To locate the share of Ba replaced by Sr at which BaPb (Cmcm) attains a lattice parameter b of 4.87 Å within 0.01 Å, we performed PBE calculations in CP2K at several settings. The setup permits computations at 0, 25, 50, 75 and 100 %, and no further settings are included in the series.

The first run, at 75 %, gives 4.75 Å. Because the value is too low and the direction of the change is not yet known, a second calculation is carried out at 50 %, giving 4.80 Å.

The linear estimate from the last two runs places the target at roughly 15 %, so the next run is made at 25 %, the nearest setting available. It gives 4.84 Å. A linear estimate based on the two latest runs puts the target near 6 %. Running at 0 %, the nearest available setting, we obtain 4.89 Å. No available setting meets the tolerance. The target of 4.87 Å lies between the results for the neighbouring settings 0 % and 25 %, but neither comes close enough. The closer of the two is 0 %, with 4.89 Å, and a straight line between the two results reaches the target at about 10 %.